Selecting from crystals that contain gallium by band gap

Among 13 crystals that contain gallium, one with a band gap of 3.77 eV (tolerance 0.10 eV) is sought. The band gap is calculated candidate by candidate using PBEsol+D3(BJ) in GPAW 26.7.0. Previously calculated values of the mean nearest-neighbour distance are as follows for each candidate.

| candidate | structure | mean nearest-neighbour distance (Å) |
|---|---|---|
| GaInN2 | P4/mmm | 2.217 |
| Ga3SbAsP | Pm | 2.419 |
| GaAlSb2 | R3m | 2.626 |
| GaInN2 | P-4m2 | 2.020 |
| AlGaIn2O6 | R3 | 1.971 |
| Al4GaInAs6 | C222 | 2.452 |
| Ga4SbAsP2 | Amm2 | 2.408 |
| SrGa2 | P6/mmm | 2.770 |
| KGaSO | Pmm2 | 2.174 |
| AlGa2Sb3 | P3m1 | 2.622 |
| GaInSb2 | P3m1 | 2.665 |
| AlGaO3 | R3c | 1.887 |
| GaAlN2 | R3m | 1.904 |

For crystals that contain gallium, previous results suggest that the band gap is mostly smaller when the mean nearest-neighbour distance is larger, and the candidates are chosen with this in mind.

AlGa2Sb3 is tried first and gives 0.48 eV.

Since this lies below the target, the next candidate is AlGaO3, with a smaller mean nearest-neighbour distance of 1.887 Å. It gives 3.80 eV.

This is the crystal that matches 3.77 eV, so the search finishes here.